**On the biaxial strain in the (001) plane required for a given mean nearest-neighbour distance of MgCdCu4Si2Se8 (Pm)**

The task is to find the biaxial strain in the (001) plane at which the mean nearest-neighbour distance of MgCdCu4Si2Se8 (Pm) reaches 2.3741 Å, within 0.0010 Å. This is answered by calculations with PBEsol in VASP. Calculations can be carried out only at the following settings: -2, -1, 0, +1 and +2 %.

At 0 %, the first calculation yields 2.3607 Å.

With the value too low, the choice of the next setting follows from physics: stretching a crystal usually moves its atoms apart. The run at +1 % gives 2.3671 Å.

A straight line through the last two runs reaches the target at about +2.1 %. The nearest available setting is +2 %, which gives 2.3737 Å.

The result agrees with the target of 2.3741 Å within the tolerance, so the search is complete after three runs.